The task is to find the pressure at which ZrMoO5 (I4mm) has a volume per atom of 15.0 Å³. A deviation of 0.2 Å³ is allowed. Each run uses PBEsol in GPAW 26.7.0. Only a fixed set of settings is available. These are 0, 4, 8 and 12 GPa.

We begin with 0 GPa. This gives 19.1 Å³. The last result was too high. The next step follows from the fact that pressure lowers the volume per atom. We therefore try 4 GPa. The run gives 18.5 Å³.

The step went in the right direction. It was not large enough. At 12 GPa we get 14.9 Å³. The result agrees with 15.0 Å³ within the tolerance. The search ends after three runs. Interpolation gives a finer answer. Exactly 15.0 Å³ would need about 11.78 GPa.